Search over biaxial strain in the (0001) plane for a chosen volume per atom of LiNbO2 (P6_3/mmc)

Question: at which biaxial strain in the (0001) plane does the volume per atom of LiNbO2 (P6_3/mmc) reach 9.29 Å³, within 0.02 Å³? Answered with PBEsol calculations in VASP. Runs are limited to -1.5, -0.75, 0, +0.75 and +1.5 %.

The first run, at 0 %, gives 9.40 Å³.

So far the result is too high. Because stretching a crystal usually gives it more volume, the search moves to -0.75 %. The result there is 9.29 Å³.

That lies close enough to the target of 9.29 Å³, and the search stops here after two runs.